**Candidates among crystals of four elements for a required Debye temperature**

Among 12 crystals of four elements, the one with a Debye temperature of 381 K, within 10 K, was sought. The Debye temperature was calculated for one candidate at a time with SevenNet-l3i5 in SevenNet. Earlier calculations have provided the mean nearest-neighbour distance for each candidate. These values are given below.

| candidate | structure | mean nearest-neighbour distance (Å) |
|---|---|---|
| Zr4Ti4ZnAg3 | I4mm | 2.87 |
| Zr2TaSi9C12 | P31m | 1.93 |
| Zn2GaAgS4 | Pmn2_1 | 2.35 |
| Ba3HfNb2O9 | P4/mmm | 2.25 |
| AlGa5P5N | Cm | 2.25 |
| Ca2Ir2S5O | Amm2 | 2.33 |
| MgTeH2O5 | C2/c | 1.57 |
| BaHf2PbO6 | P4/mmm | 2.26 |
| KLiTa2O6 | Fm-3m | 2.16 |
| TiSnPb2O6 | P4mm | 2.07 |
| CoNiIrMo | Pmmm | 2.59 |
| CuPtIrRu | P4mm | 2.68 |

Earlier results for crystals of four elements show that those with a larger mean nearest-neighbour distance mostly have a lower Debye temperature. This relation was used to guide the choice of candidates.

For KLiTa2O6, the first candidate, the calculation gave 573 K.

This result is too high, so a candidate with a larger mean nearest-neighbour distance was taken next: CuPtIrRu, with a mean nearest-neighbour distance of 2.68 Å. It gave 283 K.

A straight line through the last two results places the target at a mean nearest-neighbour distance of about 2.50 Å. Of the remaining candidates, CoNiIrMo comes nearest (2.59 Å), and it gave 379 K.

This crystal is thus the one that was looked for, and no further candidates were calculated.